### Searching among crystals of space group Cm that contain nitrogen for a target mean nearest-neighbour distance

To find a crystal with a mean nearest-neighbour distance of 1.9650 Å, within 0.0200 Å, among 11 crystals of space group Cm that contain nitrogen, the candidates are calculated successively with PET-MAD-S 1.6 in UPET 0.3.1. For each candidate, the mean atomic mass is already available and is listed below.

| candidate | mean atomic mass (u) |
|---|---|
| AlB5N6 | 13.76 |
| Y2In3BN6 | 51.43 |
| Al4AsN3 | 28.11 |
| Al3InB2N6 | 25.12 |
| Sc4AsN3 | 37.10 |
| Ba3SrSi4N8 | 45.25 |
| GaAlN2 | 31.18 |
| HfTaW2N4 | 97.89 |
| Ta5NbN3 | 115.52 |
| TiGeN2O | 32.90 |
| Ta2W3CN4 | 98.15 |

Previous results for crystals of space group Cm that contain nitrogen indicate that the mean nearest-neighbour distance is mostly larger where the mean atomic mass is higher. This relation informs the selection. The first candidate is Al3InB2N6, for which the mean nearest-neighbour distance comes out as 1.6617 Å. To raise the result, the search moves to a higher mean atomic mass, selecting HfTaW2N4 (97.89 u). The value obtained is 2.1824 Å. To lower the result, the search moves to a lower mean atomic mass, selecting Y2In3BN6 (51.43 u). The value obtained is 2.0028 Å. A straight line through the preceding two results meets the target at a mean atomic mass of approximately 41.65 u. The candidate closest to this is Ba3SrSi4N8, with 45.25 u, and it yields 1.9825 Å. This crystal is therefore the one sought, and the search ends.